# Selecting from crystals that contain rubidium by band gap

We look among 13 crystals that contain rubidium for one with a band gap of 4.39 eV, within 0.20 eV. The band gap is calculated for one candidate at a time, with G0W0@PBEsol in VASP. The crystal structures were relaxed with PBEsol beforehand. The known mean atomic masses of the candidates are as follows.

| candidate | mean atomic mass (u) |
|---|---|
| RbKTiCl6 (F-43m) | 43 |
| RbBiS2 (R-3m) | 90 |
| RbLaS2 (R-3m) | 72 |
| RbYS2 (R-3m) | 60 |
| CsRbPdCl6 (F-43m) | 60 |
| Rb2InAgF6 (Fm-3m) | 51 |
| RbScSe2 (R-3m) | 72 |
| RbLaSe2 (R-3m) | 96 |
| CsRbO (half-Heusler) | 78 |
| Rb2AlAuF6 (Fm-3m) | 51 |
| Rb2TeSe4 (C2/m) | 88 |
| CsRbClF (P4/mmm) | 68 |
| RbCl (CsCl type) | 60 |

For crystals that contain rubidium, mean atomic mass and band gap mostly move in opposite directions in earlier results. A higher mean atomic mass therefore suggests a smaller band gap. For RbYS2, the first candidate, the band gap is 3.66 eV. Since the value is too low, we try Rb2InAgF6. Its mean atomic mass of 51 u is lower. The result is 4.37 eV. This is the crystal sought. In total, two runs were made.